This search looks for the biaxial strain in the (001) plane at which the minimum optical phonon frequency of Al2Os (I4/mmm) equals 242.52 cm⁻¹ within 1.00 cm⁻¹. Each run is a PBE calculation in Quantum ESPRESSO. The workflow only runs at a fixed set of settings, so I can choose among -1.6, -0.8, 0, +0.8 and +1.6 % and no other values.

The first run, at +1.6 %, gives 225.86 cm⁻¹. Run one was made at the extreme setting and fell short of the target. With the remaining settings all on one side, 0 % came next. Its result was 242.59 cm⁻¹. The value is within the tolerance, which completes the search in two runs. An interpolation between the runs puts the exact value of 242.52 cm⁻¹ at about +0.007 %.